How a crystal with a target ionisation energy is picked out from films that contain magnesium

Here it is shown how one of 14 films that contain magnesium can be found with an ionisation energy within 0.200 eV of 5.717 eV. Each calculation is made with HSE06@PBE in GPAW 26.7.0 and covers a single candidate. The crystal structures used here had been relaxed beforehand with a different method, PBE. From earlier calculations, the band gap is already available for every candidate. These values are shown below.

```
candidate        crystal structure    film  band gap (eV)
Mg2Ge(111)            antifluorite  11.1 Å            1.0
Mg2As2O7(110)                 C2/m   5.2 Å            5.0
CaMgH4(100)                 P2_1/m  11.5 Å            3.8
MgHfN2(110)                  I-42d   5.1 Å            2.2
MgSiO3(001)                   C2/m  11.1 Å            4.3
MgZn2SeS2(100)               I-4m2   6.0 Å            3.2
MgGeP2(110)                  I-42d   4.1 Å            2.1
MgZnCdO3(11-20)               P3m1   9.4 Å            2.2
MgSnP2(110)                  I-42d   6.3 Å            1.3
MgO(10-10)                wurtzite   8.6 Å            4.4
MgF2(001)                   rutile   6.2 Å            8.4
MgZnSe2(11-20)                 R3m  16.6 Å            2.8
MgGeN2(11-20)                 P3m1   4.9 Å            1.9
CsMgCl3(11-20)            P6_3/mmc   7.5 Å            6.0
```

For films that contain magnesium, the band gap and the ionisation energy have mostly risen together in earlier results: a larger band gap went with a higher ionisation energy. The next candidate is chosen on this basis.

To begin with, the ionisation energy of MgGeN2(11-20) is calculated. It is 6.083 eV.

The value is too high. The next candidate is therefore MgSnP2(110), whose band gap of 1.3 eV is smaller, and 5.815 eV is found for it.

The target, 5.717 eV, is met within the tolerance, so the search ends with this crystal after two runs.